I wanted to know at which biaxial strain in the (001) plane the minimum direct gap of VAsO5 (P-1) would come to 2.38 eV, within 0.01 eV. This was worked out with r2SCANh calculations in VASP 6.6.1. The crystal structures used here had been relaxed beforehand with PBE+D3(BJ). Calculations could be done only for the settings 0, +1, +2 and +3 %, and no values between or beyond these were available.

The search began at 0 %, with a result of 2.49 eV. The value from the first run was too high, and that run had been made at one end of the range of settings. This left only settings on one side, and of these +1 % was run next, giving 2.45 eV. The last two runs, joined by a straight line, pointed to about +2.8 %. Since the nearest available setting was +3 %, the run was made there. It gave 2.34 eV. A straight line through the last two runs reached the target at about +2.3 %. The nearest available setting was +2 %, which gave 2.40 eV. The search stopped with no setting inside the tolerance. Between the neighbouring settings +2 % and +3 % the result passed 2.38 eV, but neither point was near enough. The closest was +2 %, which gave 2.40 eV. Drawing a straight line between the two results gave roughly +2.3 % for the target.

All the runs described above are listed in the table below, in the order in which they were carried out.

| strain (%) | minimum direct gap (eV) |
|---|---|
| 0 | 2.49 |
| 1 | 2.45 |
| 3 | 2.34 |
| 2 | 2.40 |